Sought: the share of Sn replaced by Sb at which Ag3Sn (Pmmn) has a density of 9.932 g/cm³, within 0.009 g/cm³. Calculations with PBEsol in VASP. Of all settings, only 0, 25, 50, 75 and 100 % can be used for runs.

At 50 % the value is 10.021 g/cm³. Too high, direction unknown from one run. Second run at 0 % gives 10.115 g/cm³. A straight line through the last two results points to about 97 %. The nearest setting, 100 %, gives 9.931 g/cm³. The search is complete after three runs, as this result lies within tolerance.

Below are all runs, in the order they were made.

```
share replaced (%)  density (g/cm³)
50                           10.021
0                            10.115
100                           9.931
```